## Finding the pressure at which Li (bcc) reaches a target Drude plasma energy

To find the pressure at which the Drude plasma energy of Li (bcc) is 6.844 eV, within 0.010 eV, I ran a series of calculations with PBE in Elk. The crystal structures themselves had been relaxed beforehand with PBEsol. Bear in mind that the calculations can be set up at 0, 0.5, 1 and 2 GPa and at no other settings.

My starting point was 2 GPa, and the result there was 6.992 eV. With the first run at the very end of the range and its value too high, there was just one direction left to go. 0.5 GPa came next and gave 6.802 eV. From a linear estimate based on the last two runs, the target should lie near 0.83 GPa, so I went to the nearest available setting, 1 GPa, and got 6.869 eV. The search ended without a match. The target of 6.844 eV lies between the results for the neighbouring settings 0.5 GPa and 1 GPa, but neither comes within the tolerance. 1 GPa is the closer one, giving 6.869 eV. Interpolating linearly between the two, the target would be reached at about 0.81 GPa.